**Finding the pressure that sets the density of SnTe (rock salt)**

At which pressure does the density of SnTe (rock salt) reach 6.737 g/cm³, within 0.040 g/cm³? r2SCAN calculations in VASP 6.6.1 are used to find out. Runs are available only at 0, 1.5, 3 and 6 GPa.

The search starts at 0 GPa, where the value is 6.327 g/cm³. Because pressure raises the density, a value that is too low calls for a move toward 3 GPa. That run gives 6.718 g/cm³. With 6.718 g/cm³ at 3 GPa, the target of 6.737 g/cm³ is reached after two runs.